## Determination of the strain along [001] under uniaxial stress at which Sn2SeS (Pmm2) reaches a target density

The question is at which strain along [001] under uniaxial stress the density of Sn2SeS (Pmm2) equals 5.390 g/cm³, to within 0.004 g/cm³. It is answered by PBE calculations carried out in ABINIT 10.8.3. Runs are available only at the following settings: -1.5, -0.75, 0, +0.75 and +1.5 %.

Run 1, at 0 %: 5.378 g/cm³.

The current result is too low. It is known that stretching a crystal usually lowers its density. Accordingly, -0.75 % is chosen next. Result: 5.399 g/cm³. No available setting meets the tolerance. The target of 5.390 g/cm³ falls between the results for -0.75 % and 0 %, which are adjacent settings. Closest result: 5.399 g/cm³, with -0.75 %. A straight line between the two results gives the target at approximately -0.43 %.